We look for the share of In replaced by Ga that brings the band gap of In2AsP (Pmn2_1) to 0.19 eV, with a tolerance of 0.04 eV, using PBE calculations in ABINIT. Structural relaxation was done beforehand, with PBEsol. The set of available settings is limited to 0, 50, 75 and 100 %.

Starting at 100 %, we obtain 0.92 eV.

At the extreme setting the value is too high. With no setting further out to try, the search has to continue on the opposite side, and 75 % is the next candidate. Its result is 0.62 eV.

A linear estimate from the last two runs puts the target at about 39 %. The nearest setting we can use is 50 %, giving 0.41 eV.

From a straight line through the two most recent points, the target lies near 24 %. At 0 %, the nearest available setting, the result is 0.17 eV.

The target of 0.19 eV is met within the tolerance, and the search ends here.